At which biaxial strain in its plane does the minimum direct gap of Zr4Se7S (single layer) reach 1.25 eV, within 0.03 eV? This was determined with HSE06@PBE calculations in GPAW 26.7.0. Before these calculations, the structures had been relaxed with PBE. At -1.5, 0, +1.5 and +3 %, and at no other setting, runs could be performed.

The search begins at +1.5 %, where the result is 1.66 eV. This is above the target, and since a single run does not show which direction to take, a second run follows at 0 %, giving 1.46 eV. Joining the last two runs by a straight line gives an estimate of about -1.6 %, and the closest setting that can be used, -1.5 %, gives 1.25 eV. With this value inside the tolerance, the search is complete.